AlBN2 (Pmm2): choice of pressure for a target density

rev-vdW-DF2 calculations in Quantum ESPRESSO are used to find the pressure that gives AlBN2 (Pmm2) a density of 2.553 g/cm³. A result within 0.010 g/cm³ counts as a match. The choice of setting is limited to 0, 1, 2 and 4 GPa.

At 0 GPa, the first result is 2.320 g/cm³. The value so far is too low. It is known that pressure raises the density. The next setting is therefore 1 GPa. It gives 2.397 g/cm³. The direction was right, the distance too short. A run at 2 GPa gives 2.460 g/cm³. A straight line through the last two runs reaches the target at about 3.5 GPa. The nearest available setting is 4 GPa. It gives 2.560 g/cm³. The search ends here, after four runs. The result is within the tolerance.